Which of 10 crystals that contain oxygen has a density of 5.42 g/cm³, within 0.10 g/cm³? We calculate the density for one candidate at a time with PBEsol in Quantum ESPRESSO.

Each candidate's mean atomic mass is known in advance, as the following table shows.

| candidate | structure | mean atomic mass (u) |
|---|---|---|
| La3YO6 | Cm | 60.16 |
| Li2Mg2CO | R3m | 15.08 |
| ZrTi3O8 | Cm | 30.23 |
| In6MoO12 | R-3 | 51.41 |
| GaCuO2 | R-3m | 41.32 |
| KSrGeO3F | P-6m2 | 38.05 |
| CaRuO3 | cubic perovskite | 37.83 |
| ZnSnO3 | Cm | 46.42 |
| CaNi2O4 | I4_1/a | 31.64 |
| KLiNb2O6 | R3 | 32.78 |

The choice is guided by earlier results for crystals that contain oxygen: those whose mean atomic mass is higher mostly have a density that is higher. Starting with ZnSnO3, the calculation gives 6.55 g/cm³. With the result above the target, we try CaRuO3, whose mean atomic mass of 37.83 u is lower. Its result is 5.42 g/cm³. It therefore matches the target of 5.42 g/cm³, and the search is complete.